A target entropy at 298 K among crystals of space group Pm-3m

Using PET-OMAD-S in UPET 0.3.1, we calculate the entropy at 298 K of 10 crystals of space group Pm-3m one at a time until one comes to 25 J/(K·mol of atoms), within 1 J/(K·mol of atoms). The following table summarises what earlier calculations tell us about the volume per atom of each candidate.

```
candidate  volume per atom (Å³)
Ba4TeSe3                 37.109
Ti4CN3                    9.411
K8TeSe3                  38.487
La3YSe4                  26.265
Zr4CN3                   12.010
Hf4CN3                   11.569
Sr3PbO                   26.785
InNi3N                   11.153
CaMg3O4                  10.638
Sc3SnC                   17.974
```

To choose the next candidate, we rely on a trend seen in earlier results for crystals of space group Pm-3m: a larger volume per atom mostly comes with a higher entropy at 298 K.

1. CaMg3O4 goes first, with an entropy at 298 K of 17 J/(K·mol of atoms).
2. That is too low, so next comes a crystal with a larger volume per atom: Sc3SnC, whose volume per atom is 17.974 Å³. It gives 25 J/(K·mol of atoms).

So this is the crystal in question, and no further candidates need to be checked.